# Setting the density of Cd2TeO (P3m1) by pressure

At what pressure does the density of Cd2TeO (P3m1) reach 5.95 g/cm³, within 0.02 g/cm³? Calculations with PBE in CP2K answer this. The choice of setting is limited to 0, 1, 2 and 4 GPa.

A first calculation at 1 GPa gives 6.09 g/cm³. The result is too high, and pressure raises the density. So 0 GPa is the next setting. It yields 5.96 g/cm³. That is within the tolerance, so no further run is needed. Total: two runs.